This entry searches 16 films that contain magnesium for an ionisation energy of 6.398 eV, allowing a deviation of 0.090 eV. Each candidate is calculated separately with HSE06 in VASP 6.6.1. Structural relaxation preceded these calculations and was carried out with PBEsol.

The table below gives, for each candidate, the band gap obtained in earlier calculations.

```
candidate            crystal structure                     film  band gap (eV)
SrMg4PbC2O2(11-20)                   –   8 Å, Pb at the surface          1.123
Mg3ClF5(110)                         –  10 Å, Cl at the surface          4.212
MgCdSe2(11-20)                     R3m                    4.3 Å          3.380
Mg4TeSe3(010)                       Cm                   10.7 Å          3.351
MgZnHg3Te5(100)                   Imm2                    9.1 Å          1.723
Mg5Si5Sb2As8(11-20)                  –  10 Å, Sb at the surface          0.824
Mg5Se2S3(010)                       Cm                    8.2 Å          4.014
MgCdSeS(11-20)                     R3m                    8.3 Å          3.238
Mg3Hg2SeS4(11-20)                  R3m                    6.2 Å          2.621
MgTe(11-20)                   wurtzite                   20.5 Å          3.375
Mg5Zn10Te9Se6(100)                   –  11 Å, Se at the surface          2.479
KMg3Tl2Bi3(100)                      –   7 Å, Tl at the surface          0.613
MgHg2Te2S(100)                    Imm2                    6.7 Å          1.394
Mg2AsCl(11-20)                     R3m                   10.9 Å          1.444
Mg2Zn2TeSe3(11-20)                   –   8 Å, Te at the surface          3.179
Mg5ZnO6(010)                      Cmmm                   19.0 Å          3.949
```

Earlier results for films that contain magnesium show that those with a larger band gap mostly have a higher ionisation energy. This guides the choice of candidates. For Mg2AsCl(11-20), the first candidate, the calculation yields 4.916 eV. This is too low, so a crystal with a larger band gap is taken next: MgTe(11-20), whose band gap is 3.375 eV. It gives 6.426 eV. This crystal therefore meets the requirement, and the search ends.